Bi2SeO2 (I4/mmm): setting the mean nearest-neighbour distance by changing the share of Se replaced by Te

For Bi2SeO2 (I4/mmm), the share of Se replaced by Te is changed until the mean nearest-neighbour distance is 2.5085 Å, within 0.0010 Å. All runs are done with r2SCAN+D4 in the unnamed code. Only the values 0, 25, 50, 75 and 100 % can be sampled in the calculations.

A first run at 50 % yields 2.5291 Å.

The result is above the target. A single run cannot show the direction, so the next run is at 100 %. It gives 2.5526 Å.

From a straight line through the last two points, the target lies at about 6 %. The run at 0 % gives 2.5053 Å.

The runs at 0 % and 50 % lie on either side of the target. The next setting, 25 %, lies between them and gives 2.5084 Å.

This meets the target of 2.5085 Å within the tolerance. The search ends.